Which of 11 crystals that contain boron had a band gap of 2.51 eV, within 0.10 eV? To find out, we calculated the band gap of one candidate at a time, using rev-vdW-DF2 in VASP 6.6.1.

The following table shows the formation energy for each candidate, taken from earlier calculations.

```
candidate	structure	formation energy (eV/atom)
AlB3P2N2	P-6m2	-0.1293
AlGa2B3N6	P3m1	-0.3471
InB2N3	P6_3/mcm	-0.5726
AlBN2	R32	-1.0162
AlB7As8	Pmm2	0.5064
InB2As3	Fmm2	0.4724
GaB5SbN5	P3m1	-0.1476
GaB7As4N4	Pmm2	-0.0673
BS	NiAs type	0.7717
AlB2N3	C2/m	-1.0325
B6P5N	P-62m	-0.0760
```

Among crystals that contain boron, a higher formation energy had mostly gone together with a smaller band gap in earlier results. This pattern helped us decide which candidate to try.

1. The first candidate was AlGa2B3N6, and its band gap came out as 0.00 eV.
2. Too low. We moved to a crystal with a lower formation energy and chose AlBN2, at -1.0162 eV/atom. Its result was 1.68 eV.
3. Since the value was too low, the next candidate needed a lower formation energy. We took AlB2N3 (-1.0325 eV/atom), which gave 2.87 eV.

At this point the search stopped without a match. Based on the results so far and the rule that guided the search, the crystal we wanted should have had a formation energy between -1.0325 eV/atom and -1.0162 eV/atom, but none of the untried candidates fell in that range. The closest result came from AlB2N3, with 2.87 eV.